Among 10 point defects in crystals that contain magnesium, the aim is to find a crystal with a defect formation energy of 5.62 eV, within 0.20 eV. The calculations use PBE in VASP 6.6.1 and treat one candidate at a time. Earlier calculations give the following outward shift of the neighbours for each of the candidates.

```
candidate,crystal structure,defect,mean outward shift of neighbours (Å)
MgAl2,Cmcm,"Mg vacancy, cell of 35 atoms",-0.1
Mg2Ni3P,R-3m,"P vacancy, cell of 23 atoms",0.0
Mg2Zn5O7,R3m,"Zn vacancy (site 1 of 5), cell of 41 atoms",0.3
MgTe,rock salt,"Mg vacancy, cell of 53 atoms",0.1
Mg5Hg3,P6_3/mcm,"Mg vacancy (5-fold site), cell of 31 atoms",-0.1
Mg3Zn2CdO6,Cm,"Cd-on-Zn antisite (site 1 of 2), cell of 36 atoms",0.2
Mg5Zn2O7,C2/m,"Zn vacancy, cell of 27 atoms",0.1
MgGeO3,R32,"Ge-on-Mg antisite, cell of 40 atoms",0.1
KMgAs,P4/nmm,"As vacancy, cell of 23 atoms",0.0
MgZn2O3,Cm,"Zn vacancy (site 2 of 4), cell of 35 atoms",0.2
```

For point defects in crystals that contain magnesium, earlier results indicate that the outward shift of the neighbours and the defect formation energy tend to rise together: a larger outward shift of the neighbours mostly means a higher defect formation energy. The choice of candidates follows this. The first result is that of the Ge-on-Mg antisite in MgGeO3: 5.20 eV. This is below the target, and the Cd-on-Zn antisite in Mg3Zn2CdO6 is chosen next for its larger outward shift of the neighbours of 0.2 Å. It yields 0.99 eV. Contrary to the rule of thumb, the Cd-on-Zn antisite in Mg3Zn2CdO6 lies further from the target, which shows that the outward shift of the neighbours alone does not decide the result. The search goes on. With the value too low, a candidate with a larger outward shift of the neighbours follows. The Zn vacancy in Mg2Zn5O7, whose outward shift of the neighbours is 0.3 Å, gives 5.45 eV. The crystal therefore meets the condition, and no further candidates need to be checked.